The target was a volume per atom of 40.841 Å³, within 0.040 Å³, for MgHgI4 (P-4m2), to be reached by choosing the biaxial strain in the (001) plane. The calculations were done with optB88-vdW in SIESTA 5.4.2. The settings open to the runs were limited to -1.5, -0.75, 0, +0.75 and +1.5 %.

The first run, at 0 %, gave 40.509 Å³. The last value was too low. The next setting, +1.5 %, was taken from the side indicated by the fact that stretching a crystal usually gives it more volume, and the run gave 40.819 Å³. The result matched the target of 40.841 Å³ within the tolerance, and no further runs were made.